### Finding the thickness of a film with (10-10) faces at which Sc2AlN3 (P-3m1) reaches a wanted mean nearest-neighbour distance

We look for the thickness of a film with (10-10) faces at which Sc2AlN3 (P-3m1) has a mean nearest-neighbour distance of 2.039 Å (to within 0.006 Å), using PBE in Quantum ESPRESSO 7.5. Runs can be performed at 5.4, 8.1, 10.8 and 13.4 Å, but not at any intermediate setting.

Starting at 8.1 Å, we obtain 2.007 Å. The result falls short of the target, and with one point the direction is unclear. At 13.4 Å we obtain 2.058 Å. The target lies between the results at 8.1 Å and 13.4 Å, so we try 10.8 Å in between, which gives 2.035 Å. That result meets the target of 2.039 Å within the tolerance, and we stop after three runs.